We want the density of Ge2Bi2Te5 (Cm) to equal 6.09 g/cm³, within 0.02 g/cm³. The setting we vary is the biaxial strain in the (010) plane. Each run is an optB88-vdW calculation in CP2K. Keep in mind that only a few settings are available. They are 0, +1, +2 and +3 %.

We begin at 0 %. The first run gives 6.38 g/cm³. The current value is too high. Here the physics helps, since stretching a crystal usually lowers its density. The next setting is therefore +1 %. It gives 6.26 g/cm³. The last two runs define a straight line. That line hits the target near +2.4 %. We run at +2 %, the nearest setting, and obtain 6.15 g/cm³. A straight line through the two latest points crosses the target at roughly +2.5 %. So we go to +3 %, the nearest setting. This gives 6.04 g/cm³. Look at +2 % and +3 %. No other setting lies between them. The target of 6.09 g/cm³ falls between their results. But both results miss the tolerance. So the search ends with +3 % as the closest, at 6.04 g/cm³. Drawing a straight line between the two results gives about +2.5 %.

The next table repeats each run from the steps above. The rows follow the order of the runs.

```
strain (%)  density (g/cm³)
0                      6.38
1                      6.26
2                      6.15
3                      6.04
```